Finding the pressure that gives KF (rock salt) the wanted heat capacity at 300 K

The task here is to find the pressure at which KF (rock salt) has a heat capacity at 300 K of 23.5 J/(K·mol of atoms), allowing 0.1 J/(K·mol of atoms) either way. The calculations use PBEsol in VASP 6.6.1. For this question, I am limited to 0, 5, 10 and 15 GPa.

A run at 15 GPa comes first, and it yields 22.3 J/(K·mol of atoms). At the extreme setting I started from, the result was too low. With just one direction left open, 5 GPa is next, and it gives 23.5 J/(K·mol of atoms). This is within the tolerance, so the search ends here.